### Looking through crystals that contain zirconium for the shear modulus we are after

The goal is a shear modulus of 77 GPa, within 4 GPa. The candidates are 14 crystals that contain zirconium. We compute them one by one using PET-OMAD-S in UPET. The table below lists the volume per atom for each candidate. These values come from earlier calculations.

```
candidate,structure,volume per atom (Å³)
MgZr2BrN3,P4/mmm,14.089
PbZrO3,cubic perovskite,14.187
ZrH2,I4/mmm,8.927
Zr2HfTiSi8,Amm2,15.627
ZrHf3Si4,Pm,16.862
Zr3HfN4,Pm-3m,11.668
ZrHf3Ni4Sn4,P-43m,18.448
ZrTaSiGe,Pmm2,17.138
ZrIrSi3,I4mm,15.805
ZrHfNb2W2,Pmma,18.715
Zr3Ta2Nb2N7,R3m,11.012
CsRbZrI3Br3,C2,38.442
Zr5Be,R32,20.289
Zr3Hg,Pm-3n,20.973
```

For crystals that contain zirconium, a larger volume per atom mostly goes with a lower shear modulus. That is what earlier results show. So it guides which candidate we pick. Take Zr3HfN4 first. It gives 141 GPa. The value is above the target. Next comes a crystal with a larger volume per atom: Zr3Hg, at 20.973 Å³. Its result is 54 GPa. Fit a line through the two latest results. It suggests a volume per atom of roughly 18.513 Å³. Among the rest, ZrHf3Ni4Sn4 is closest with 18.448 Å³. That gives 70 GPa. Draw a straight line through the last two results. It puts the target at a volume per atom of about 17.343 Å³. Of the crystals left, ZrTaSiGe comes nearest, at 17.138 Å³. It gives 54 GPa. That is a step back. ZrTaSiGe moved away from the target, against the trend. So the volume per atom alone does not decide it. We fell short. So we pick MgZr2BrN3, which has a smaller volume per atom of 14.089 Å³. The result is 75 GPa. That does it. MgZr2BrN3 gives 75 GPa, which counts as 77 GPa. We needed five runs.